Data on sheets that contain tellurium: selection by interlayer binding energy

A crystal with an interlayer binding energy of 0.22 J/m², to within 0.01 J/m², is to be found among 10 sheets that contain tellurium. Each candidate is calculated in turn with LDA in SIESTA.

For each candidate, the layer spacing had already been calculated. These values are collected in the table below.

| candidate | form | layer spacing (Å) |
|---|---|---|
| Ga2TeSe | turned 180°, Te over a hollow | 7.963 |
| CoTe2 | parallel, Te over Te | 5.881 |
| SnBiSbTe4 | turned 180°, Te over Te | 14.897 |
| WTeS | turned 180°, S over Te | 7.074 |
| Cr2TeSe2 | turned 180°, Te over Cr | 9.017 |
| MoTeS | turned 180°, Te over Mo | 6.416 |
| Bi2TeSe2 | parallel, Se over Te | 9.547 |
| PtTe | turned 180°, Te over Te | 7.076 |
| ScSbTe3 | turned 180°, Te over Sb | 10.104 |
| ScBiTeSe2 | parallel, Te over a deeper Se | 9.604 |

Earlier results for sheets that contain tellurium show that those with a larger layer spacing mostly have a lower interlayer binding energy. This was used to guide the choice of candidates.

First, Cr2TeSe2 is calculated, giving an interlayer binding energy of 0.34 J/m².

A crystal with a larger layer spacing is required, as the last value is too high. ScSbTe3, whose layer spacing is 10.104 Å, yields 0.30 J/m².

With the result too high, SnBiSbTe4 is taken next, as its layer spacing of 14.897 Å is larger. It gives 0.13 J/m².

The search is concluded without a match. From the results obtained and the rule used to guide the search, the wanted crystal is expected to have a layer spacing between 10.104 Å and 14.897 Å, but none of the untried candidates falls within this interval. The closest value found was that of ScSbTe3, 0.30 J/m².